**Matching a required substitution energy within arsenic-doped crystals**

Which of 12 arsenic-doped crystals has a substitution energy of 8.071 eV, within 0.100 eV? Substitution energy is calculated for one candidate at a time with PBEsol in the unnamed code. The table lists the change in volume per atom of every candidate, taken from earlier calculations.

```json
[
  {"candidate": "Ta3S5", "crystal structure": "P1", "defect": "As-doped, cell of 32 atoms", "change in volume (%)": 0.36},
  {"candidate": "TiTaSi4", "crystal structure": "Amm2", "defect": "As-doped, cell of 30 atoms", "change in volume (%)": 0.91},
  {"candidate": "Si5Ge7", "crystal structure": "C2", "defect": "As-doped, cell of 36 atoms", "change in volume (%)": 0.09},
  {"candidate": "SiGe", "crystal structure": "P2_1/m", "defect": "As-doped, +2% biaxial strain in the (001) plane, cell of 32 atoms", "change in volume (%)": -0.21},
  {"candidate": "Ti3Co3SiGe2", "crystal structure": "P-6", "defect": "As-doped, cell of 27 atoms", "change in volume (%)": -0.18},
  {"candidate": "Si9Sn", "crystal structure": "R3m", "defect": "As-doped, cell of 40 atoms", "change in volume (%)": -1.32},
  {"candidate": "TaNbMo4P6", "crystal structure": "Cm", "defect": "As-doped, cell of 24 atoms", "change in volume (%)": 0.94},
  {"candidate": "Zr5Si3", "crystal structure": "P6_3/mcm", "defect": "As-doped, cell of 32 atoms", "change in volume (%)": 0.03},
  {"candidate": "CaO", "crystal structure": "rock salt", "defect": "As-doped, cell of 32 atoms", "change in volume (%)": 5.82},
  {"candidate": "RuO2", "crystal structure": "P4_2/mnm", "defect": "As-doped, cell of 24 atoms", "change in volume (%)": -0.57},
  {"candidate": "MnNiP", "crystal structure": "P-62m", "defect": "As-doped, cell of 27 atoms", "change in volume (%)": 1.33},
  {"candidate": "AlCo2Si2", "crystal structure": "P-3m1", "defect": "As-doped, cell of 45 atoms", "change in volume (%)": 0.56}
]
```

The choice of the next candidate follows a trend seen in earlier results for arsenic-doped crystals: a larger change in volume per atom mostly comes with a higher substitution energy. For As-doped Ti3Co3SiGe2, the first candidate, the calculation gives -0.549 eV. Below target. A candidate with a larger change in volume per atom is taken: As-doped CaO, change in volume per atom = 5.82 %, giving 8.018 eV. This is the crystal being searched for, and the search ends.